Problem: find a crystal among 10 single layers with a net spin moment per atom of 1.31 μB, within 0.04 μB. Method: calculate the net spin moment per atom with WC in FLEUR MaX-R8.1, candidate by candidate. The geometry of each crystal was taken from a previous relaxation with PBEsol. Earlier calculations give the density of states near the Fermi level of each candidate, as listed in the table below.

| candidate | DOS within 0.2 eV of the Fermi level (states/eV per atom) |
|---|---|
| Cr3Te4 | 0.5 |
| TaCrSe4 | 0.4 |
| TaCrTe4 | 0.4 |
| FeBr2 | 0.8 |
| CoPd5Br2 | 1.2 |
| TiCoBr2O2 | 0.3 |
| TaCrS4 | 0.5 |
| VSnSe2S2 | 0.4 |
| Cr3Se4 | 0.5 |
| Cr3S4 | 0.6 |

In single layers, as earlier results show, the net spin moment per atom is mostly larger where the density of states near the Fermi level is higher. This points to which candidate to take. The search starts with TaCrSe4, which gives 0.41 μB. Too low. A higher density of states near the Fermi level should help, so the next candidate is Cr3S4, with a density of states near the Fermi level of 0.6 states/eV per atom. It gives 1.32 μB. This is the crystal we were looking for, so the search ends here.